The question here is at which biaxial strain in the (110) plane the minimum direct gap of YInF6 (P4/mmm) reaches 5.889 eV, within 0.008 eV. I answer it with calculations using r2SCAN+SOC in the unnamed code. Runs are possible only at the following settings: -1.5, -0.75, 0, +0.75 and +1.5 %.

First run: at 0 %, the value is 5.831 eV.

The result lies below the target, and the direction is not yet known. A run at +1.5 % gives 5.664 eV.

From the last two runs, a linear estimate gives -0.52 %. The closest setting available is -0.75 %, and it gives 5.864 eV.

Still short of the target in the same direction. The run at -1.5 % gives 5.885 eV.

That is close enough to the target of 5.889 eV, and the search stops after four runs.